Finding the biaxial strain in the (001) plane that gives SnO2 (rutile) a chosen band gap

We want to find the biaxial strain in the (001) plane at which SnO2 (rutile) has a band gap of 0.399 eV, give or take 0.020 eV. To do so, we run calculations with PBE+D3(BJ) in CP2K. Only the following settings can be computed: -1, 0, +1 and +2 %.

The first run, at +2 %, gives 0.288 eV. The first run already used a setting at one end of the available range, and its result came out too low. That leaves only settings on one side to try, so the next run uses +1 %. It gives 0.355 eV. Following a straight line through the latest two runs leads to roughly +0.3 %. At 0 %, the closest setting, the value is 0.434 eV. Here the search comes up empty. The results for 0 % and +1 % lie on either side of 0.399 eV, and there is no setting between them to try. Neither is within the tolerance, though 0 % is the closer one, with 0.434 eV. Joining the two results with a straight line gives an estimate of about +0.4 %.